**Formation energy across crystals that contain zinc**

We look for a crystal among 8 crystals that contain zinc with a formation energy of -0.7075 eV/atom. A deviation of up to 0.0300 eV/atom is accepted. Each candidate is calculated separately with the unnamed code at the r2SCAN+rVV10 level. The table below shows the volume per atom for each candidate. These values come from earlier calculations.

| candidate | structure | volume per atom (Å³) |
|---|---|---|
| ZnPbS2 | P3m1 | 25.686 |
| ZnPbF4 | Cmc2_1 | 13.599 |
| ZnSiN2 | R3m | 10.386 |
| ZnPbSe2 | P3m1 | 29.215 |
| ZnCdPb2O4 | I4mm | 17.212 |
| ZnPbTe2 | P3m1 | 35.820 |
| ZnSnTe2 | P-6m2 | 37.356 |
| Zn2AsBr | R3m | 24.783 |

The choice is guided by earlier results for crystals that contain zinc. They show that a larger volume per atom mostly comes with a higher formation energy.

Candidate 1 is ZnPbF4. It gives -2.6060 eV/atom. Below target. The next choice is ZnSnTe2, with a larger volume per atom of 37.356 Å³. Its result is -0.1745 eV/atom. From a linear estimate, the target sits at a volume per atom of about 32.148 Å³. ZnPbSe2 (29.215 Å³) is the closest candidate left. We get -0.5645 eV/atom. Drawing a straight line through the last two results gives a volume per atom of about 26.230 Å³. We pick ZnPbS2, whose volume per atom of 25.686 Å³ is closest. It gives -0.6885 eV/atom. This crystal matches the target within the tolerance. The search is done.